**Biaxial strain in the (001) plane and the strain normal to the plane of Li2W2O7 (P-1)**

We seek the biaxial strain in the (001) plane at which Li2W2O7 (P-1) has a strain normal to the plane of −1.9 %, within 0.2 %. The answer comes from PBEsol calculations in Quantum ESPRESSO. We can compute results at -2, -1, +1 and +2 %, and at no other setting.

The first run, at −1 %, gives 1.1 %. The value so far is too high. It is known that a crystal that is stretched in a plane usually gets thinner across it. The next run therefore used +2 % and gave −1.9 %. The result lies within the tolerance. No further runs are needed.